Problem: at which strain along [110] under uniaxial stress does the maximum zone-centre phonon frequency without LO shift of PbO2 (rutile) reach 578.66 cm⁻¹, within 0.90 cm⁻¹? We answer this with calculations using PET-OMat-S in UPET. Only the settings -0.8, 0, +0.8 and +1.6 % are available for the calculations.

Start with a run at 0 %. This gives 572.35 cm⁻¹.

We are below the target. To find the direction, we make a second run at -0.8 %. It yields 578.75 cm⁻¹.

The result agrees with the target 578.66 cm⁻¹ within the tolerance. We stop after two runs.

Interpolation between the calculated points gives about -0.789 % for exactly 578.66 cm⁻¹.